At which uniaxial strain along x does the shortest interatomic distance of CdCu2GeSe4 (I-42m) come to 2.376 Å, within 0.001 Å? This was determined from PBEsol calculations in the unnamed code. The available settings are limited to -2.25, -1.5, -0.75 and 0 %.

The first run, at 0 %, gives 2.382 Å. The value so far is too high. Since stretching a crystal usually moves its atoms apart, the next run uses −1.5 %, which gives 2.369 Å. A straight line through the last two runs reaches the target at about −0.69 %. The nearest available setting is −0.75 %, which gives 2.376 Å. That lies within the tolerance, and no further runs were needed.